## Finding a crystal with a chosen Debye temperature among crystals of four elements

Calculations with PBE in VASP are used to find which of 12 crystals of four elements reaches a Debye temperature of 616 K, within 10 K. We go through the candidates one by one.

For every candidate, the volume per atom is already known from earlier calculations. Here they are.

| candidate | volume per atom (Å³) |
|---|---|
| BaSnSO6 (F-43m) | 12.690 |
| Al4GaAs4P (R3m) | 23.016 |
| SrMgC2O6 (Pmc2_1) | 11.678 |
| Zn4TeSe2O (P-42m) | 21.657 |
| BaPbSO6 (F-43m) | 15.825 |
| HfWMo2N4 (P2/m) | 10.545 |
| Al5GaAsP5 (Pmm2) | 21.285 |
| KNaSb2O6 (R3) | 15.251 |
| Al2Ga2SbAs3 (R3m) | 25.265 |
| CsLiWO4 (F-43m) | 22.427 |
| BaLiPdH3 (P6_3/mmc) | 14.968 |
| Mg4TeSeS2 (P3m1) | 26.552 |

A trend from earlier results guides the choice. Among crystals of four elements, those whose volume per atom is larger mostly have a Debye temperature that is lower.

Our first calculation is for Al4GaAs4P. The Debye temperature is 391 K.

We are below the target, so the next crystal should have a smaller volume per atom. BaSnSO6 fits, with 12.690 Å³, and gives 555 K.

That is too low, so next we pick a crystal with a smaller volume per atom: HfWMo2N4, at 10.545 Å³. It gives 613 K.

That is close enough to 616 K, and the search ends with this crystal.